Runs with PBEsol in VASP 6.6.1 are used to find the biaxial strain in the (110) plane at which Ni (fcc) has a mean nearest-neighbour distance of 2.423 Å, to within 0.001 Å. Calculations are available only at the following settings: 0, +0.5, +1 and +1.5 %.

A first calculation at 0 % gives 2.448 Å. The first run was made at a setting at one end of the range, and its value was too high, so only settings on one side remain. The next run therefore uses +0.5 %, which gives 2.439 Å. Drawing a straight line through the last two results gives about +1.39 % for the target. The run is made at +1.5 %, the nearest available setting, and yields 2.423 Å. That is close enough to 2.423 Å, and no further runs are made. In total three runs were needed.

All of the runs mentioned so far are collected below, in the sequence in which they were made.

| strain (%) | mean nearest-neighbour distance (Å) |
|---|---|
| 0 | 2.448 |
| 0.5 | 2.439 |
| 1.5 | 2.423 |